Question: which of 13 crystals of space group P4/nmm has an effective hole mass of 2.0 mₑ, within 0.1 mₑ? Effective hole mass was calculated one candidate at a time with PBEsol in VASP 6.6.1.

Known band gaps from earlier calculations, per candidate:

```
candidate    band gap (eV)
KCaBi                 0.92
NaCuS                 0.35
RbNaS                 2.34
PbHCl                 1.49
NaLiSe                2.45
NaCaAs                1.05
SrLi2TaNbO7           1.58
SrCdBiF               0.40
KNaSe                 2.00
LaMgScO4              2.13
KCuTe                 0.71
HfPbN2                0.61
BaAuTeF               0.62
```

In crystals of space group P4/nmm, the band gap and effective hole mass have mostly moved together in earlier results: a larger band gap, a larger effective hole mass. That is used to pick the next candidate. First candidate: NaCaAs, with an effective hole mass of 2.5 mₑ. That is above target. Next is BaAuTeF, with a smaller band gap of 0.62 eV. Result: 0.4 mₑ. A linear estimate through the last two runs gives about 0.95 eV in band gap. The closest candidate not yet run is KCaBi, at 0.92 eV. It gives 2.0 mₑ. That is close enough to 2.0 mₑ to be within the tolerance, so this crystal is the one sought.